Selecting among crystals of space group R3m that contain tellurium by Young's modulus

This memo describes a search among 8 crystals of space group R3m that contain tellurium for a crystal whose Young's modulus is 25.56 GPa, within 0.80 GPa. Each candidate is calculated in turn with PET-OMat-S+D3(BJ) in UPET 0.3.1.

The following table gives the volume per atom of the candidates, based on earlier calculations.

| candidate | volume per atom (Å³) |
|---|---|
| ZnAlSbTe | 28.657 |
| Cd3HgTe3S | 32.109 |
| HgPbTe2 | 37.242 |
| Ga4TeSe2S | 24.926 |
| MgZnCd3Te5 | 33.020 |
| In8TeSe6S | 29.734 |
| Hg5TeSe2S2 | 29.124 |
| As2Te2Se | 25.530 |

The selection is guided by a trend seen in earlier results for crystals of space group R3m that contain tellurium: a larger volume per atom mostly comes with a lower Young's modulus.

The search begins with Cd3HgTe3S. Its Young's modulus is 34.42 GPa.

That is too high. A candidate with a larger volume per atom is needed, so MgZnCd3Te5 (33.020 Å³) comes next and gives 33.51 GPa.

The result is above the target. We therefore move to a crystal with a larger volume per atom, namely HgPbTe2 (37.242 Å³), which gives 19.37 GPa.

After three runs, the search ends without a match. The results so far, together with the rule that guided the search, place the wanted crystal at a volume per atom between 33.020 Å³ and 37.242 Å³. None of the remaining candidates falls in that range. The closest result was that of HgPbTe2, at 19.37 GPa.